## Screening crystals of four elements for a chosen value of the effective hole mass

To find which of 14 crystals of four elements reaches an effective hole mass of 2.198 mₑ within 0.080 mₑ, the candidates are calculated one by one with AM05 in VASP 6.6.1. Relaxed structures were taken from a prior step with PBEsol.

The table below lists the minimum direct gap of each candidate, taken from earlier calculations.

| candidate | structure | minimum direct gap (eV) |
|---|---|---|
| KScSn2O6 | P4/mmm | 2.4 |
| Al2GaBN4 | P3m1 | 3.3 |
| AlInB2P4 | Amm2 | 0.3 |
| MgCd2Se2S | Cmc2_1 | 1.5 |
| YAlGa2P4 | Pm | 1.1 |
| Cs2Ge2BrCl5 | Cmmm | 0.5 |
| MgZnSi2N4 | Pc | 4.1 |
| AlGa2BN4 | Cm | 2.9 |
| Mg2Ge2N3Cl3 | R3 | 1.9 |
| Sr2ScNbO6 | I4/m | 3.1 |
| TiSnPb2O6 | P4mm | 2.3 |
| Mg2SiGeO6 | R3 | 4.8 |
| TlPbI2Br | P2_1/m | 1.8 |
| Li2HfWO6 | P4/m | 2.3 |

Within crystals of four elements, earlier results show that the effective hole mass is mostly larger where the minimum direct gap is larger. This tendency guides the selection.

1. The first candidate is Li2HfWO6, with an effective hole mass of 1.814 mₑ.
2. Too low a result points to a larger minimum direct gap, and AlGa2BN4, at 2.9 eV, is calculated next, yielding 0.719 mₑ.
3. The result for AlGa2BN4 moved away from the target, against the rule of thumb, so minimum direct gap is not all that counts. The search continues. With the value too low, Mg2SiGeO6 follows, having a larger minimum direct gap of 4.8 eV. It gives 2.232 mₑ.

With this result inside the tolerance, the search among crystals ends after three runs.